Searching crystals that contain scandium for a given formation energy

Exercise: which of 13 crystals that contain scandium has a formation energy of -3.261 eV/atom, within 0.100 eV/atom? The formation energy is calculated with PBEsol in VASP, one candidate at a time. From earlier calculations, the candidates have the following values of volume per atom.

<table>
<tr><th>candidate</th><th>structure</th><th>volume per atom (Å³)</th></tr>
<tr><td>ScTaO4</td><td>P2/c</td><td>11.598</td></tr>
<tr><td>Sc3AlFe2O9</td><td>Cmmm</td><td>9.629</td></tr>
<tr><td>Sc2InBiO6</td><td>Cm</td><td>12.588</td></tr>
<tr><td>Sc2CdAuGe2</td><td>Pmm2</td><td>18.384</td></tr>
<tr><td>ScVMnCo</td><td>P4mm</td><td>12.970</td></tr>
<tr><td>YSc4N5</td><td>Immm</td><td>11.832</td></tr>
<tr><td>LuScIn2O6</td><td>I-42m</td><td>12.729</td></tr>
<tr><td>LaLuSc2O6</td><td>Pm</td><td>12.725</td></tr>
<tr><td>ScAg2SbS4</td><td>P2/m</td><td>19.417</td></tr>
<tr><td>YScGe</td><td>I4/mmm</td><td>22.532</td></tr>
<tr><td>KSc2AgTe4</td><td>P2/m</td><td>28.360</td></tr>
<tr><td>Sc3In2N5</td><td>Immm</td><td>11.758</td></tr>
<tr><td>NaLiSc2Hf4O12</td><td>Pm</td><td>11.564</td></tr>
</table>

Guide: in earlier results for crystals that contain scandium, the formation energy is mostly higher where the volume per atom is larger.

The first candidate is YScGe, with a formation energy of -0.796 eV/atom. To bring the value down, we choose a smaller volume per atom. NaLiSc2Hf4O12 has 11.564 Å³ and gives -3.357 eV/atom. Its value matches -3.261 eV/atom within the tolerance, so this is the crystal looked for.